Let's find, for Mn2CoIrGe2 (P-6m2), the biaxial strain in the (0001) plane at which the density is 10.75 g/cm³, allowing 0.03 g/cm³ either way. The calculations are done with PBEsol in the unnamed plane-wave code. Here the choice is fixed in advance: a run is possible at -2, -1, 0, +1 and +2 % and at no other setting.

First we try 0 %, which gives 10.91 g/cm³. With the value too high, and given that stretching a crystal usually lowers its density, the next setting to try is +1 %. It gives 10.75 g/cm³. That is within the tolerance, so we stop.